Suppose a minimum direct gap of 2.86 eV is required, within 0.10 eV. Which of 8 crystals of space group P1 provides it? We calculate candidates one at a time, using Quantum ESPRESSO with PBE. Before these calculations, all structures were relaxed with a different method, PBEsol. The candidates, with their known mean atomic mass, are:

| candidate | mean atomic mass (u) |
|---|---|
| GeSnSeS3 | 61.08 |
| Si2As3PO14 | 26.79 |
| AlGaIn2Te6 | 109.19 |
| TeSe5 | 87.08 |
| Hf2Sn2SeS7 | 74.82 |
| ZrHf2Si3N8 | 46.04 |
| AlGaIn2S6 | 51.87 |
| ZrHf3O8 | 62.89 |

Since earlier results for crystals of space group P1 show that a higher mean atomic mass mostly comes with a smaller minimum direct gap, the mean atomic mass serves as a guide.

Starting with GeSnSeS3, the calculation gives a minimum direct gap of 1.80 eV. To bring the value up, the next candidate has a lower mean atomic mass: ZrHf2Si3N8 (46.04 u). It returns 2.73 eV. Too low, then. Next is Si2As3PO14, whose mean atomic mass of 26.79 u is lower, and it yields 2.83 eV. The search ends with Si2As3PO14 at 2.83 eV, after three runs.